The minimum direct gap of crystals of four elements: a search for a target value

Which of 13 crystals of four elements has a minimum direct gap of 5.64 eV, within 0.20 eV? To find out, the minimum direct gap is calculated for one candidate at a time with r2SCAN+D3(BJ)-ATM in the unnamed code. Before these calculations, the crystal structures had been relaxed with a different method, namely r2SCAN. We already have the mean atomic mass for all candidates, and it is listed below.

```
candidate           mean atomic mass (u)
AlInCu2O4 (P-3m1)                  41.61
AlGa2AsP2 (P3m1)                   50.55
BaZnSO (Cmcm)                      62.69
YScSi2O7 (C2)                      27.46
Sc2AlInO6 (R3)                     32.77
Al2Ga2As3P (P-4m2)                 56.14
Si2GeSnO8 (P1)                     31.29
AlInBAs3 (Cm)                      62.90
Cd3Hg2Se2S3 (R3m)                  99.25
Ga2SiGeO7 (Cm)                     32.01
KNa2AsO4 (I-42m)                   28.00
Mg2GeSnO6 (C2/m)                   33.59
BaCdSO (Cmcm)                      74.45
```

Since earlier results for crystals of four elements show that a higher mean atomic mass mostly goes with a smaller minimum direct gap, the mean atomic mass of each candidate serves as a guide in choosing which one to try.

1. For the first candidate, Al2Ga2As3P, the minimum direct gap is found to be 1.61 eV.
2. Being below the target, the result points toward a lower mean atomic mass, so we calculate YScSi2O7 (27.46 u) and find 5.51 eV.

This crystal is therefore the one the search was looking for.